## The pressure at which CoGe (P2_13) reaches a target maximum zone-centre phonon frequency without LO shift

We searched for the pressure at which the maximum zone-centre phonon frequency without LO shift of CoGe (P2_13) equals 301.6 cm⁻¹ to within 0.9 cm⁻¹. All runs used r2SCAN as implemented in VASP 6.6.1. Runs can be performed at 0, 2, 4, 6 and 8 GPa, and at no other setting.

The starting point was 2 GPa, which gave 303.5 cm⁻¹.

The result exceeded the target. A second run at 0 GPa was needed to see which way to move, and it gave 299.1 cm⁻¹. The search ends without a suitable setting. The neighbouring settings 0 GPa and 2 GPa bracket the target of 301.6 cm⁻¹. Both results lie outside the tolerance. The nearer result is 303.5 cm⁻¹, obtained at 2 GPa. Linear interpolation places the target at about 1.1 GPa.